Using PET-OMAD-S in UPET, we search for the share of Ga replaced by In that brings the transverse speed of sound of Ga3AsP2 (Cmc2_1) to 2.359 km/s, accepting any result within 0.030 km/s. The setup allows runs at 16.7, 66.7, 83.3 and 100 % only, and nothing in between.

At 16.7 %, the starting point, the result is 2.873 km/s. The first run already used the setting at the end of the range, and its value came out too high. Only settings on one side remain, so the next run used 66.7 %, which gave 2.526 km/s. The last two runs define a straight line that crosses the target at about 91 %. At 83.3 %, the closest setting we can use, the result is 2.429 km/s. A linear estimate from the two most recent runs gives about 95 %. The nearest available setting is 100 %, which yields 2.350 km/s. We stop here. At 100 % the result is 2.350 km/s, close enough to 2.359 km/s, and four runs were needed.

Here is the full list of runs described in this section, in the order in which they were carried out.

```
share replaced (%)  transverse speed of sound (km/s)
16.7                                           2.873
66.7                                           2.526
83.3                                           2.429
100                                            2.350
```